### Finding the biaxial strain in the (001) plane that gives TiPt3 (Cu3Au type) a chosen Fermi velocity

The aim is to find the biaxial strain in the (001) plane giving TiPt3 (Cu3Au type) a Fermi velocity of 2.709 ×10⁵ m/s, accurate to 0.001 ×10⁵ m/s. Each run is an AM05 calculation in SIESTA. The runs are restricted to -2.4, -1.2, 0, +1.2 and +2.4 %. No other settings can be used.

Starting at +2.4 %, the result is 2.699 ×10⁵ m/s.

With the first run at the end of the available range and its result too low, the search can only move one way. Next is 0 %, which gives 2.709 ×10⁵ m/s. That is within the tolerance, and the search is complete.